# Finding the share of In replaced by Al that gives InN (wurtzite) a desired lattice parameter a

This section seeks the share of In replaced by Al at which InN (wurtzite) attains a lattice parameter a of 3.19 Å, to within 0.02 Å, using PBE as implemented in VASP 6.6.1. Calculations are available only at 0, 37.5, 62.5, 87.5 and 100 %, so the answer can be given only in terms of these settings.

The first run, at 62.5 %, gives 3.29 Å.
Since the result is too high and the direction of change is not yet known, a second run is carried out at 100 %, which yields 3.13 Å.
A linear estimate from the two latest runs gives about 86 % for the target, and the nearest available setting, 87.5 %, produces 3.18 Å.
The result is thus within the tolerance, which concludes the search after three runs.